The task is to find, among 11 crystals that contain tin, a crystal whose formation energy is -2.3015 eV/atom to within 0.0900 eV/atom. Candidates are computed one by one with PBE in VASP.

The following table collects the mean nearest-neighbour distance of the candidates, as found in earlier calculations.

```
candidate	structure	mean nearest-neighbour distance (Å)
SnSb7	R-3	3.001
GeSn4Te4Se	R3m	3.005
Hf2SnPb3O9	P4/mmm	2.235
Li2Y2MgSn	P-6m2	2.945
WSnO5	I4mm	1.872
ScFe6Sn6	P6/mmm	2.730
ZrSnH4	R-3m	2.095
ZrTiSn2O6	Pmm2	1.998
La2ZnSnO6	R-3	2.144
La2Au2GeSn	P3m1	2.898
MgCd2SnO4	Pmm2	2.093
```

In earlier results for crystals that contain tin, candidates with a larger mean nearest-neighbour distance have mostly had a higher formation energy, which points the search in a useful direction.

The search begins with SnSb7, which gives 0.1060 eV/atom.

Too high. The next candidate, ZrTiSn2O6, has a smaller mean nearest-neighbour distance (1.998 Å) and gives -2.3604 eV/atom.

That matches -2.3015 eV/atom within the tolerance, so this crystal is the one sought, found after two runs.